# Debye temperature of ScSb (rock salt) as a function of share of Sb replaced by Bi

This part of the data set records a search for the share of Sb replaced by Bi that brings the Debye temperature of ScSb (rock salt) to 297.0 K, to within 4.0 K, using calculations with PBEsol in VASP. Runs can be carried out at 0, 25, 50, 75 and 100 % and at no other settings.

Starting at 50 %, the value obtained is 252.1 K. The result is too low, but one run cannot show which way the setting should change, so the next calculation is done at 100 %. It gives 223.7 K.

The last step went the wrong way, so the next run is made on the other side, at 0 %, and gives 294.8 K. That result lies close enough to the target of 297.0 K, and no further runs were needed.